The question is which of 8 crystals that contain silicon reaches a transverse speed of sound of 5.9 km/s within 0.1 km/s. Calculations with r2SCAN+rVV10 in the unnamed plane-wave code address one candidate at a time. For each candidate the mean atomic mass is known in advance:

| candidate | structure | mean atomic mass (u) |
|---|---|---|
| SiGe | wurtzite | 50.36 |
| BaMg4Si3 | P4/mmm | 39.85 |
| MgSiAsP | I2_12_12_1 | 39.57 |
| Y2Si2O7 | P2_1/m | 31.45 |
| Ba3SrSi8 | R32 | 60.36 |
| ZrSi3O8 | Cmmm | 25.29 |
| SiPbO3 | Cmcm | 56.66 |
| Y2Si2O7 | C2/m | 31.45 |

The choice relies on earlier results for crystals that contain silicon: where the mean atomic mass is higher, the transverse speed of sound is mostly lower.

The search begins with Ba3SrSi8, which gives 3.1 km/s. That is too low. Next comes a crystal with a lower mean atomic mass: ZrSi3O8, at 25.29 u. It gives 5.9 km/s. This is the crystal that was sought. The search ends.